## Locating a crystal with a specified minimum direct gap among crystals that contain arsenic

Which of the 14 crystals that contain arsenic has a minimum direct gap of 2.040 eV, to within 0.070 eV? The minimum direct gap is calculated for one candidate at a time with G0W0@LDA in ABINIT 10.8.3. Before these calculations, all structures had been relaxed with PBE. For all candidates, the mean atomic mass is available in advance:

\begin{tabular}{lr}
\hline
candidate & mean atomic mass (u) \\
\hline
AlAs (zinc blende) & 51.0 \\
Al3Sb2As (P3m1) & 66.6 \\
GaInAsP (Pmm2) & 72.6 \\
Ga3As2P (P3m1) & 65.0 \\
Al2AsP (P-4m2) & 40.0 \\
Al2SbAs (P3m1) & 62.7 \\
Al3SbAs2 (P3m1) & 58.8 \\
Al3AsP2 (P3m1) & 36.3 \\
Ga2AsP (R3m) & 61.3 \\
CaMgAsBr (Pmm2) & 54.8 \\
Al2AsP (P3m1) & 40.0 \\
AlInAsP (P3m1) & 61.9 \\
Ga2AsP (P-4m2) & 61.3 \\
KMgAs (P4/nmm) & 46.1 \\
\hline
\end{tabular}

In earlier results for crystals that contain arsenic, crystals whose mean atomic mass is higher mostly have a minimum direct gap that is smaller. This trend steers the search.

1. The first candidate is Al3SbAs2, with a calculated minimum direct gap of 0.993 eV.
2. Too low. The next choice is KMgAs, whose mean atomic mass of 46.1 u is lower, and it yields 1.696 eV.
3. The last result is short of the target, so the search moves to Al2AsP (P-4m2), which has a lower mean atomic mass (40.0 u). It returns 2.090 eV.

The value is close enough to 2.040 eV, so this is the crystal required.